### NaNbO3 (R-3): setting the band gap by biaxial strain in the (0001) plane

Search log for NaNbO3 (R-3): which biaxial strain in the (0001) plane gives a band gap of 3.82 eV, with a tolerance of 0.01 eV? Each point is a vdW-DF2 calculation in VASP 6.6.1. Only -2, -1, 0, +1 and +2 % are available as settings for the runs.

Run 1, at 0 %, comes out at 3.89 eV. Above target so far. To find out which way to go, the next run is at -2 % and gives 3.97 eV. A straight line through the last two runs reaches the target near +1.8 %. The nearest available setting is +2 %, which gives 3.75 eV. From the last two runs, a linear estimate gives roughly +0.7 %. The closest setting that can be run is +1 %, and it yields 3.82 eV. This meets the tolerance. Search finished.